Which of 13 point defects in crystals that contain tin has a change in volume per atom of -1.941 %, within 0.200 %? Calculations with SG4 in VASP 6.6.1 answer this, one candidate at a time. Previous calculations have already established the distance to the site's neighbours of the candidates, and these values are listed here.

\begin{tabular}{lrrr}
\hline
candidate & crystal structure & defect & mean distance to neighbours (Å) \\
\hline
CuSn & NiAs type & Ga-doped, cell of 32 atoms & 2.60 \\
CuAgHgSnTe4 & I-4 & Mg-doped, cell of 40 atoms & 2.78 \\
Ca3SnO & Pm-3m & 25\% Bi & 3.43 \\
ZnSnO3 & R3c & Ge-doped, cell of 40 atoms & 1.95 \\
ZnSnAs2 & I-42d & Pb-doped, cell of 32 atoms & 2.70 \\
CdAg2SnSe2S2 & Fmm2 & Br-doped, cell of 32 atoms & 2.89 \\
Au5Sn & R32 & Ca-doped, cell of 24 atoms & 2.96 \\
Cu2ZnSnSe4 & I-42m & Hf-doped, cell of 40 atoms & 2.53 \\
ZnSnP2 & I-42d & Pd-doped, cell of 32 atoms & 2.31 \\
ZnHgSn2Sb4 & I-4 & In-doped, cell of 32 atoms & 2.81 \\
CdAg2SnSeS3 & Cm & 16.7\% Cl & 2.81 \\
SrSnO3 & Imma & Ge-doped, cell of 30 atoms & 1.94 \\
Cu2HgSnS4 & I-42m & Al-doped, cell of 32 atoms & 2.27 \\
\hline
\end{tabular}

Among point defects in crystals that contain tin, a larger distance to the site's neighbours has mostly gone together with a larger change in volume per atom in earlier results. The search makes use of this tendency.

We begin with Ca3SnO with 25% Bi, for which the calculation gives 0.396 %. Since the result exceeds the target, we turn to a smaller distance to the site's neighbours and take Br-doped CdAg2SnSe2S2, with 2.89 Å, which gives 2.214 %. The result for Br-doped CdAg2SnSe2S2 departs from the target, against the rule of thumb, which makes clear that the distance to the site's neighbours is not all that counts. The search proceeds nonetheless. To bring the result down, a crystal with a smaller distance to the site's neighbours is chosen, namely Ge-doped ZnSnO3 at 1.95 Å, and it yields -1.896 %. This is the crystal that was sought, and the search ends here.